To determine the strain along [010] under uniaxial stress at which Ge2Sb4Te7Se (Cm) attains a mean nearest-neighbour distance of 2.929 Å, within 0.001 Å, a series of r2SCAN+rVV10 calculations was carried out in the unnamed code. Calculations are available only at -2.4, -1.6, -0.8 and 0 %, so the search is confined to these settings.

Starting at -1.6 %, the calculation gives 2.934 Å. It is known that stretching a crystal usually moves its atoms apart. As the result so far was too high, the search continued with -2.4 %, yielding 2.929 Å. This lies within the tolerance, and the search ended there.